The question addressed here is which pressure gives MoSe2 (P6_3/mmc) a basal-plane lattice thermal conductivity at 300 K of 43.3 W/(m K), with a tolerance of 0.1 W/(m K). The answer is obtained from rev-vdW-DF2 calculations in VASP. The set of admissible settings is restricted to 0, 1, 2 and 3 GPa.

At 0 GPa, the starting point, the calculation returns 45.2 W/(m K). With the first run placed at the limit of the range and its value above the target, the choice of direction is fixed. The workflow proceeds to 1 GPa, for which the result is 44.2 W/(m K). Fitting a straight line to the two most recent runs gives an estimate of about 1.9 GPa. The nearest setting that can be used is 2 GPa, where the result is 43.3 W/(m K). As this lies within the tolerance, the search terminates here.